To answer at which pressure the lattice parameter c of TaPt2Te6 (C2/m) reaches 5.969 Å within 0.020 Å, runs with r2SCAN+D3(BJ) in VASP are carried out. Only the settings 0, 1.5, 3 and 4.5 GPa were available for the runs.

With 4.5 GPa as the first setting, the result is 5.579 Å. It is known that pressure usually shortens the lattice parameters. With the present value too low, the next run therefore uses 1.5 GPa, which yields 5.785 Å.

Drawing a straight line through the last two results puts the target at about −1.2 GPa, so the next run is at 0 GPa, the nearest setting available. It gives 5.969 Å. This is within the tolerance, so the search ends here.